Among 8 crystals of four elements, one with a maximum zone-centre phonon frequency without LO shift of 179.53 cm⁻¹ (tolerance 20.00 cm⁻¹) is sought. Candidates are calculated one after the other with SevenNet-0 in SevenNet. To guide the choice, the table below gives the known mean atomic mass of every candidate.

| candidate | mean atomic mass (u) |
|---|---|
| ZrSn2Pb3O9 (Cmmm) | 72.9 |
| Pb4TeSeS2 (Pmmm) | 137.4 |
| ZrMnAlCo (F-43m) | 58.0 |
| Ti2INF2 (Pmmm) | 45.8 |
| Cs2BaV4O12 (P4/mmm) | 42.0 |
| AlAuAsCl (R3m) | 83.6 |
| Sr3ZrSn2O9 (P-3m1) | 49.0 |
| ScAl3Ga2N6 (C2/m) | 29.1 |

The choice of candidates is guided by earlier results for crystals of four elements, in which a higher mean atomic mass mostly came with a lower maximum zone-centre phonon frequency without LO shift.

The first candidate is ZrSn2Pb3O9, and its maximum zone-centre phonon frequency without LO shift comes out as 759.16 cm⁻¹. Since the value is too high, the next candidate is Pb4TeSeS2, with a higher mean atomic mass of 137.4 u. Its result is 184.62 cm⁻¹. Since this is within the tolerance of the target, no further crystals need to be examined.